For ScAl3O6 (R3), I searched for the share of Al replaced by In that sets its band gap to 5.1 eV, within 0.1 eV, using LDA in GPAW 26.7.0. The geometries were relaxed beforehand, using PBEsol. I could only run the calculations at 0, 33.3, 66.7 and 100 %, so the answer has to come from those settings.

The first calculation, at 33.3 %, comes out at 3.7 eV. Too low, but a single run does not show which way the value moves. A second run at 100 % gives 2.1 eV. That made things worse, so the next run is at 0 %, on the opposite side. It gives 5.1 eV. This falls within the tolerance, and I stopped there.